The question addressed here is which biaxial strain in the (110) plane gives CdTe (zinc blende) a mean nearest-neighbour distance of 2.7995 Å, with a tolerance of 0.0010 Å. The answer is obtained from PBEsol calculations in VASP. The set of admissible settings is restricted to -1, -0.5, 0, +0.5 and +1 %.

Starting at +0.5 %, the value obtained is 2.8149 Å. With the value too high, the relation that stretching a crystal usually moves its atoms apart determines the side on which to continue. The run at -0.5 % returns 2.8052 Å.

A straight line through the last two runs reaches the target at about -1.09 %. The nearest available setting is -1 %, which gives 2.7990 Å. The result matches the target within the tolerance, and the workflow stops after three runs.